Crystals of space group Cc screened for a given band gap

Calculations with PBEsol in VASP were run one candidate at a time to find which of 14 crystals of space group Cc had a band gap of 3.7 eV, within 0.1 eV.

Before the search began, we collected the mean nearest-neighbour distance of each candidate from earlier calculations, as shown in the table.

```
candidate    mean nearest-neighbour distance (Å)
Li2SnTe3                                   2.712
ScAlGaN3                                   1.932
AlGaInSb3                                  2.677
NaH3SeO5                                   1.386
Al2GaP3                                    2.362
AlB2N3                                     1.517
GaInSb2                                    2.693
SbNO                                       1.952
InCdAgSe3                                  2.587
Al3AsP2                                    2.382
Al2GaAs3                                   2.456
Cu2HgPbSeS3                                2.355
GaAl3As4                                   2.457
Si5GeSb8                                   2.614
```

Among crystals of space group Cc, earlier results indicated that the band gap was mostly smaller where the mean nearest-neighbour distance was larger. The search was guided by this.

The search began with Al2GaP3. Its band gap was calculated as 1.5 eV. The result was below the target, and we moved to a smaller mean nearest-neighbour distance with AlB2N3 (1.517 Å), which gave 3.2 eV. Since the value was too low, the next candidate had a smaller mean nearest-neighbour distance. This was NaH3SeO5, with a mean nearest-neighbour distance of 1.386 Å, and it gave 3.7 eV. This was the crystal we had been looking for, and the search ended there.